Screening crystals of four elements for a prescribed transverse speed of sound

Which of 9 crystals of four elements has a transverse speed of sound of 3.57 km/s, within 0.07 km/s? Candidates are calculated one at a time with PET-OMat-S in UPET.

Earlier calculations provide the volume per atom for every candidate. The following table collects these values.

<table>
<tr><th>candidate</th><th>volume per atom (Å³)</th></tr>
<tr><td>AlGaInAs3 (P3m1)</td><td>25.6</td></tr>
<tr><td>Ti2NbCN2 (P3m1)</td><td>10.3</td></tr>
<tr><td>NaTiNCl (R3m)</td><td>15.2</td></tr>
<tr><td>TiCoCu2Se4 (I-42m)</td><td>22.0</td></tr>
<tr><td>Al3Ga2InSb6 (P3m1)</td><td>31.2</td></tr>
<tr><td>Ni3PtSi2Ge2 (Pm)</td><td>13.7</td></tr>
<tr><td>W2SiGeO8 (Cmm2)</td><td>10.5</td></tr>
<tr><td>Ti3NbSi4Ge4 (C2)</td><td>15.3</td></tr>
<tr><td>GaIn2AsP2 (Cc)</td><td>25.4</td></tr>
</table>

The choice of candidates is guided by earlier results for crystals of four elements. In these, the transverse speed of sound is mostly lower when the volume per atom is larger. The first calculation, for Ni3PtSi2Ge2, gives 2.59 km/s. The value lies below the target. The next choice is Ti2NbCN2, with a smaller volume per atom of 10.3 Å³. It gives 4.93 km/s. Drawing a straight line through the last two results gives a volume per atom near 12.3 Å³. W2SiGeO8, with a volume per atom of 10.5 Å³, is the nearest candidate left and yields 3.75 km/s. By the search rule and the results so far, the wanted crystal should have a volume per atom from 10.5 Å³ to 13.7 Å³. Among the untried candidates, none has a volume per atom in this range. The search therefore ends here. The closest result is 3.75 km/s, obtained for W2SiGeO8.